The pressure at which the lattice parameter a of SrZrAl2O6 (R32) equals 5.146 Å, to within 0.006 Å, is found by calculations in UPET with PET-OMAD-S. Only the following settings are available for calculation: 0, 4, 8 and 16 GPa.

The search begins at 4 GPa, where the value is 5.229 Å.

With the value too high, the next setting is chosen on the side indicated by physics: pressure usually shortens the lattice parameters. This gives 16 GPa, with the result 5.147 Å. The tolerance is met, so no further run is needed.